The goal is a mean nearest-neighbour distance of 2.297 Å for Ni4Si3Ge (Pm), with a tolerance of 0.002 Å, and the setting we vary is the biaxial strain in the (001) plane. Each run is a PBEsol calculation in GPAW. We can only run the calculation at a fixed set of settings, namely -2.4, -1.2, 0, +1.2 and +2.4 %.

So first we try 0 %. That gives 2.281 Å. The value so far is too low. We know that stretching a crystal usually moves its atoms apart, so the next setting should lie on the side that corrects this. That points to +2.4 %, which gives 2.298 Å. That meets the target of 2.297 Å within the tolerance. The search took two runs in total. An interpolation between the runs puts an exact 2.297 Å at roughly +2.26 %.